I look for a volume per atom of 19.849 Å³, within 0.500 Å³, among 12 crystals that contain tungsten. The calculations are done with r2SCAN+rVV10 in the unnamed plane-wave code, one crystal at a time.

The table below lists the mean atomic mass of each candidate, which is already known.

```json
[
  {"candidate": "Ti3WMo2Se12", "structure": "P-62m", "mean atomic mass (u)": 81},
  {"candidate": "BaCaWPbO6", "structure": "I-4", "mean atomic mass (u)": 66},
  {"candidate": "CuW", "structure": "P4/mmm", "mean atomic mass (u)": 124},
  {"candidate": "TiV2WO10", "structure": "Pmn2_1", "mean atomic mass (u)": 35},
  {"candidate": "ZrWO5", "structure": "C2", "mean atomic mass (u)": 51},
  {"candidate": "NbW3Te4Se4", "structure": "P3m1", "mean atomic mass (u)": 123},
  {"candidate": "W3Te5Se", "structure": "Cm", "mean atomic mass (u)": 141},
  {"candidate": "Li2ZrWO6", "structure": "P4/m", "mean atomic mass (u)": 38},
  {"candidate": "Cr3WO12", "structure": "Pm", "mean atomic mass (u)": 33},
  {"candidate": "ReWTeS3", "structure": "P2_1/m", "mean atomic mass (u)": 99},
  {"candidate": "RhW", "structure": "P4/mmm", "mean atomic mass (u)": 143},
  {"candidate": "W2MoTe6", "structure": "P3m1", "mean atomic mass (u)": 137}
]
```

For crystals that contain tungsten, I know from earlier results that the volume per atom mostly rises with the mean atomic mass. Where I need a larger volume per atom, I pick a candidate whose mean atomic mass is higher.

My first choice is NbW3Te4Se4, with a result of 23.492 Å³.

The result is too high. The next candidate should have a lower mean atomic mass, so I take ReWTeS3, with 99 u, and obtain 19.956 Å³.

This is close enough to the target of 19.849 Å³, so I stop here with this crystal after two runs.